A series of r2SCAN calculations in VASP was undertaken to establish the pressure at which the lattice parameter b of InCuO (C2/c) lies within 0.0400 Å of 6.4221 Å. Runs are possible at 0, 2.5, 5 and 10 GPa and at no other settings.

The initial run was made at 10 GPa and produced 5.6799 Å. Because pressure usually shortens the lattice parameters, a value that is too low indicates which side of the range to pursue. The run at 2.5 GPa was chosen on that basis and yields 6.1430 Å. A straight line through the last two runs reaches the target at about −2.0 GPa. The nearest available setting is 0 GPa, which gave 6.4262 Å. The result is within the tolerance, so no further runs are required.